A crystal with a set band gap among crystals of two elements

The task is to find a crystal with a band gap of 3.891 eV, within 0.200 eV, among 12 crystals of two elements. Calculations run one by one with mBJ in VASP 6.6.1. The input structures had been relaxed with PBEsol first.

Known mean atomic mass of each candidate:

| candidate | structure | mean atomic mass (u) |
|---|---|---|
| InS | Pnnm | 73.4 |
| BaS3 | P-42_1m | 58.4 |
| HfO2 | fluorite | 70.2 |
| SiO2 | P6_322 | 20.0 |
| ZnS | P6_3mc | 48.7 |
| InF3 | R-3c | 43.0 |
| GeO2 | P3_121 | 34.9 |
| RuGe | P2_13 | 86.8 |
| Al2O3 | Pnma | 20.4 |
| GeO2 | I-42d | 34.9 |
| Al2O3 | Pbcn | 20.4 |
| ZrO2 | fluorite | 41.1 |

The search relies on earlier results for crystals of two elements. In these, the band gap is mostly smaller where the mean atomic mass is higher.

The search starts with Al2O3 (Pnma), which gives 5.534 eV.

Too high. So the next pick has a higher mean atomic mass. GeO2 (P3_121), with 34.9 u, gives 5.918 eV.

GeO2 (P3_121) went the wrong way. So the mean atomic mass alone does not decide the result. The search continues. With the result above the target, ZnS follows, having a mean atomic mass of 48.7 u, which is higher. Its result is 3.853 eV.

This crystal fits. The search is complete after three runs.